At which pressure does the lattice parameter c of GeBi2Te2S2 (I-4m2) reach 11.81 Å, within 0.03 Å? Calculations with r2SCAN in GPAW 26.7.0 answer this. The choice of setting is limited to 0, 2, 4, 6 and 8 GPa.

The calculation at 0 GPa comes first. It gives 12.00 Å. At this point the value is too high. The next setting follows from a known fact: pressure usually shortens the lattice parameters. So we take 4 GPa. This gives 11.70 Å. A straight line through the last two runs reaches the target at about 2.5 GPa. The nearest available setting is 2 GPa. It gives 11.83 Å. This is within the tolerance. The search ends.